The task is to find the biaxial strain in the (010) plane at which the mean nearest-neighbour distance of SiGe4 (Imma) reaches 2.3986 Å, within 0.0020 Å, using PET-MAD-S 1.6 calculations in UPET 0.3.1. The available settings were limited to -2.25, -1.5, -0.75 and 0 %.

At 0 %, the first run yields 2.4301 Å. It is known that stretching a crystal usually moves its atoms apart. With the current value too high, this points to -0.75 %, and the result there is 2.4200 Å. The last two runs, joined by a straight line, point to about -2.34 %. The run is made at -2.25 %, the nearest available setting, with a result of 2.3996 Å. That result lies close enough to 2.3986 Å, so no further run is needed.